Selecting from crystals that contain selenium by transverse speed of sound

We search among 12 crystals that contain selenium for one with a transverse speed of sound of 1.717 km/s within 0.030 km/s, computing one candidate at a time with Stillinger-Weber in LAMMPS 22 Jul 2025. We start from the mean atomic mass, which is known for all candidates:

```
candidate      structure  mean atomic mass (u)
Zn2Cd2Te2SeS        Pmm2                  90.2
ZnSe                 R3m                  72.2
ZnCd2HgSe2S2        Aem2                  89.1
Hg4Te3Se           P-43m                 158.0
ZnHg3TeSe2S           Pm                 123.1
Hg4TeSeS2           P3m1                 134.1
Zn3CdTe2Se2         P3m1                  90.2
Cd3Hg3Te3Se2S         Cm                 126.0
Zn5Te4Se             R3m                  91.6
Hg5SeS4              R3m                 121.0
Cd5Te2Se2S          Imm2                 100.7
Zn4Te3Se              Pm                  90.4
```

Among crystals that contain selenium, a higher mean atomic mass has mostly gone together with a lower transverse speed of sound in earlier results, and the search makes use of this.

We start with Cd5Te2Se2S. The calculation gives 2.146 km/s.

To lower the result, we pick Hg4TeSeS2, whose mean atomic mass is higher at 134.1 u. The calculation gives 1.495 km/s.

Drawing a straight line through the last two results, we expect the target at a mean atomic mass of about 122.7 u. The nearest candidate left is ZnHg3TeSe2S (123.1 u), which yields 1.637 km/s.

A straight line through the two latest results points to a mean atomic mass near 116.9 u. Of the candidates left, Hg5SeS4 (121.0 u) fits best. It gives 1.714 km/s.

The result lies within the tolerance. We take this crystal as the answer and end the search.